At which pressure does the lattice parameter b of SnSiO4 (Pmmm) come to 6.34 Å within 0.01 Å? This was determined from a series of PBE calculations performed with VASP. Runs are available at 0, 5, 10 and 20 GPa and at no other settings.

We began at 20 GPa, which yields 6.23 Å. The value obtained so far is too low. Since pressure usually shortens the lattice parameters, the next run was made at 5 GPa, which gives 6.37 Å. A straight line through the last two runs reaches the target at about 8.2 GPa. The nearest available setting is 10 GPa, which gives 6.32 Å. Neither 5 GPa nor 10 GPa, which are neighbours among the available settings, gives a result within the tolerance, although the target of 6.34 Å lies between the two. The closer is 10 GPa, at 6.32 Å. A straight-line estimate between the two results places the target at approximately 8.0 GPa.